# Adjustment of the strain along [001] under uniaxial stress to reach a chosen volume per atom for Ni3PtSi4 (P2_1)

This workflow searches for the strain along [001] under uniaxial stress that brings the volume per atom of Ni3PtSi4 (P2_1) to 13.094 Å³ (tolerance 0.006 Å³). Each run is a MACE-MPA-0 calculation in MACE. Calculations can be carried out only at 0, +1.5, +3 and +4.5 %, so any answer is restricted to these settings.

Starting at +1.5 % gives a value of 13.013 Å³.

At this point the result is too low. It is known that stretching a crystal usually gives it more volume, so the search moves to +4.5 %, obtaining 13.092 Å³.

With this value inside the tolerance, the workflow finishes.